At which strain along [0001] under uniaxial stress does the minimum direct gap of AlGaIn2O6 (P-6m2) attain 2.037 eV, within a tolerance of 0.005 eV? This question is addressed by PBEsol calculations in Quantum ESPRESSO 7.5. Runs could be performed exclusively at 0, +0.8, +1.6 and +2.4 %, and no intermediate settings were considered.

We begin at 0 %, which gives 2.132 eV. A result that is too high at the outermost setting leaves only one direction open. The subsequent run therefore used +1.6 %, for which the value was 2.070 eV.

A straight line through the last two runs reaches the target at approximately +2.45 %. The nearest available setting, +2.4 %, gives 2.038 eV. With this result inside the tolerance, the search is complete after three runs in total.